The task is to find, among 11 crystals that contain lead, a crystal whose formation energy is −0.3889 eV/atom within 0.0700 eV/atom. I run PET-OMAD-S in UPET 0.3.1 for one candidate after another.

From earlier calculations I already know the mean nearest-neighbour distance of every candidate:

| candidate | structure | mean nearest-neighbour distance (Å) |
|---|---|---|
| AlPtPb | Imma | 2.7241 |
| SiPbC2 | P3m1 | 2.0066 |
| BaPb2 | CdI2 type | 3.2315 |
| Cs2Pb2BrCl5 | Cmmm | 2.9859 |
| SiGePbC | P3m1 | 2.2146 |
| SnPbSbCl | Amm2 | 2.9986 |
| CsPbI2Br | Pmmm | 3.2734 |
| PbBr2 | rutile | 3.0026 |
| Ge2Pb | P3m1 | 2.5894 |
| ZnHg2PbS4 | R3m | 2.4957 |
| MgPb4Te2Se3 | R3m | 3.0239 |

I choose the candidates using a trend from earlier results: among crystals that contain lead, the formation energy is mostly lower where the mean nearest-neighbour distance is larger. My first calculation is for PbBr2, which gives −0.9994 eV/atom. I need a higher value, so I go to a crystal with a smaller mean nearest-neighbour distance. For Ge2Pb, with 2.5894 Å, I get 0.1989 eV/atom. The last two results, joined by a straight line, point to a mean nearest-neighbour distance of about 2.7921 Å. I pick AlPtPb, the nearest remaining candidate with 2.7241 Å, which gives −0.3204 eV/atom. That fits −0.3889 eV/atom within the tolerance, and the search ends after three runs.